### Worked solution: matching the c-axis Drude plasma energy of Sn (I4_1/amd) by choice of pressure

The task is to find the pressure that brings the c-axis Drude plasma energy of Sn (I4_1/amd) to 8.79 eV within 0.04 eV. I use PBEsol in VASP for each run. Runs are only possible at 0, 2, 4, 6 and 8 GPa.

A first run at 6 GPa yields 9.14 eV.

Too high. I need a second run to see which way to move, and at 2 GPa I obtain 8.78 eV.

This is within the tolerance, so the search ends here after two runs.

I estimate by interpolation between the runs that exactly 8.79 eV corresponds to about 2.11 GPa.